## Finding the share of Ti replaced by Hf that gives TiO2 (P4_2/mnm) the wanted density

Let's find, for TiO2 (P4_2/mnm), the share of Ti replaced by Hf at which the density is 5.56 g/cm³, allowing 0.30 g/cm³ either way. The calculations are done with PBEsol in ABINIT. The runs available to us cover 0, 25, 50, 75 and 100 %, and nothing in between.

Our first run is at 0 %, and it returns 4.29 g/cm³. Because the first run used an extreme setting and undershot, every remaining candidate lies on the same side. Next up is 25 %, and it comes out at 5.76 g/cm³.

So we are within the tolerance of the target and can stop here. Between the runs, an interpolation puts exactly 5.56 g/cm³ at about 21.6 %.